At what biaxial strain in the (001) plane does the minimum direct gap of CaF2 (fluorite) come to 6.82 eV, within 0.05 eV? Calculations with PBEsol in GPAW provide the answer. Only a fixed set of settings could be run, namely 0, +1.5, +3 and +4.5 %.

The starting point was 0 %, where the value came out as 7.47 eV. Since the first result, taken at the outermost setting, was too high, only one direction was left to explore. The next run used +3 % and returned 6.97 eV. From a straight line through the previous two runs, I estimated about +3.9 %. The nearest setting available was +4.5 %, where the value came out as 6.70 eV. This search found no suitable setting. For the neighbouring settings +3 % and +4.5 %, the results lie on either side of 6.82 eV, each outside the tolerance. I take +4.5 %, at 6.70 eV, as the closest, and linear interpolation suggests about +3.8 %.

I list the runs here in the order in which they were performed.

```
strain (%)	minimum direct gap (eV)
0	7.47
3	6.97
4.5	6.70
```